Searching crystals of space group Pm-3m for a target bulk modulus

The task is to find which of 10 crystals of space group Pm-3m has a bulk modulus of 266.0 GPa, to within 9.0 GPa. We work through the candidates one by one. The calculations use PBEsol in the unnamed plane-wave code.

For each candidate, the volume per atom is already known from earlier calculations. The table shows these values.

| candidate | volume per atom (Å³) |
|---|---|
| Ti3CrN4 | 9.09 |
| Ca3InO | 22.41 |
| Ba3InO | 31.79 |
| Al4Sb3As | 21.89 |
| Sr3InO | 27.23 |
| Lu4SeS3 | 19.38 |
| TiCr3N4 | 8.73 |
| Y3InN | 21.58 |
| Lu4Se3S | 20.73 |
| Hf3VN4 | 10.90 |

I used a trend from earlier results for crystals of space group Pm-3m. In these, a larger volume per atom mostly comes with a lower bulk modulus. Our first candidate is Ca3InO, with a calculated bulk modulus of 53.0 GPa. This is too low. So we pick a crystal with a smaller volume per atom: TiCr3N4, with 8.73 Å³. It gives 269.8 GPa. This result is within the tolerance, so the search is over. This is the crystal we wanted.